## Finding the strain along [001] under uniaxial stress that gives CoIrRu (Imm2) the desired mean nearest-neighbour distance

The search described below seeks the strain along [001] under uniaxial stress at which CoIrRu (Imm2) has a mean nearest-neighbour distance of 2.5960 Å, within 0.0020 Å, with every run done with PBE in GPAW 26.7.0. Runs are available at -2.4, -1.6, -0.8 and 0 % and at no other settings, which means the setting in question can only be one of these.

At −1.6 %, the first value obtained is 2.5773 Å. It is known that stretching a crystal usually moves its atoms apart. With the current value too low, this pointed the search toward −0.8 %, and the run there gave 2.5949 Å. This lies within the tolerance, so the search ends here after two runs.